The search seeks, among 11 crystals that contain germanium, one with a longitudinal speed of sound of 8.054 km/s to within 0.100 km/s, calculating each candidate in turn with PET-OMat-S in UPET 0.3.1. The table lists the mean nearest-neighbour distance of each candidate as obtained in earlier calculations.

```
candidate    structure  mean nearest-neighbour distance (Å)
MgZnGeSnN4          P1                                 1.98
Si5Ge5C2          P3m1                                 2.19
Si14GeC          P-4m2                                 2.23
Ge4SeS3           Cmmm                                 2.73
Co2Si3Ge         Pn-3m                                 2.36
Si4GeC5            I-4                                 1.90
Si13Ge             R3m                                 2.37
Hf2PdPtSiGe       Pmm2                                 2.63
NiIrSiGe        Pmc2_1                                 2.38
Co5Ni2SiGe3      P-6m2                                 2.33
GdHf2Ge2        I4/mmm                                 2.76
```

In earlier results for crystals that contain germanium, those with a larger mean nearest-neighbour distance mostly showed a lower longitudinal speed of sound. Candidates are chosen with this in mind.

The first calculation, of Ge4SeS3, yields 4.770 km/s.

To raise the result, Si14GeC, with a smaller mean nearest-neighbour distance of 2.23 Å, is calculated next: 8.149 km/s.

This crystal meets the criterion, and the search concludes after two runs.